The goal is the strain along [0001] under uniaxial stress that brings the maximum zone-centre phonon frequency without LO shift of Au5Sn (R32) to 129.41 cm⁻¹, with a tolerance of 0.50 cm⁻¹. The runs use r2SCAN in the unnamed plane-wave code. Only the settings -0.75, 0, +0.75 and +1.5 % are available for runs.

A first run at 0 % returns 132.63 cm⁻¹. This is too high, and one run does not show which way to move, so the second run goes to +0.75 %. It gives 129.42 cm⁻¹. This value falls within the tolerance, and the search concludes.